Finding the biaxial strain in the (11-20) plane at which VPbS2 (P6_3/mmc) attains a target mean nearest-neighbour distance

This section determines the biaxial strain in the (11-20) plane at which VPbS2 (P6_3/mmc) has a mean nearest-neighbour distance of 2.46 Å, to within 0.01 Å, using rev-vdW-DF2 calculations in CP2K. I could run the calculations only at the following settings: -3, -2, -1 and 0 %.

The first run, at 0 %, gave 2.52 Å. The last result was too high, and because stretching a crystal usually moves its atoms apart, the following run used -1 %. It returned 2.50 Å. According to a linear estimate, the target lies at about -3.0 %. The run at -3 %, as close to this as the settings allow, gave 2.46 Å. The result meets the target of 2.46 Å within the tolerance, which ended the search after three runs.